A search among crystals that contain iron for a prescribed formation energy

Among 13 crystals that contain iron, a crystal is sought whose formation energy equals −2.30 eV/atom to within 0.10 eV/atom. Candidates are calculated one after the other with LDA in Quantum ESPRESSO. The following table lists the mean nearest-neighbour distance of the candidates, taken from earlier calculations.

| candidate | mean nearest-neighbour distance (Å) |
|---|---|
| Ga2Fe4Co (R-3m) | 2.38 |
| FeSn (P6/mmm) | 2.59 |
| Mn3FeNi12 (P4/mmm) | 2.44 |
| Ba2FeCoO6 (Fm-3m) | 2.07 |
| FeNi (CsCl type) | 2.40 |
| Fe2Ni2Pd3Ir (Pmmm) | 2.57 |
| Fe2Ni (I4/mmm) | 2.41 |
| Ca2FeCoO6 (Fm-3m) | 1.98 |
| FePd (CsCl type) | 2.57 |
| La2ScFeO6 (P4/mmm) | 2.06 |
| CdFeF4 (P4/mmm) | 2.19 |
| FeS (P4/nmm) | 2.13 |
| Sr2FeCoO6 (Fm-3m) | 2.02 |

Within crystals that contain iron, earlier results show a higher formation energy mostly accompanying a larger mean nearest-neighbour distance, which guides the selection.

1. Starting with FeNi, the calculation gives a formation energy of 0.13 eV/atom.
2. This is too high, so a crystal with a smaller mean nearest-neighbour distance is taken next: Ca2FeCoO6, whose mean nearest-neighbour distance is 1.98 Å. It gives −2.24 eV/atom.

This identifies the crystal sought, after two runs.